The aim here is to find the pressure at which ZnCd2SeS2 (P3m1) attains a change in volume per atom of -7.80 %, to within 0.30 %. The answer comes from calculations with Stillinger-Weber, run in LAMMPS. Within this study, a crystal can be computed at 1.5, 3, 4.5 and 6 GPa only.

The first run, at 4.5 GPa, gives -6.05 %. The value exceeds the target. Since one point alone gives no direction, a further run follows at 6 GPa, yielding -7.80 %. This meets the target within the tolerance, and two runs were needed in all.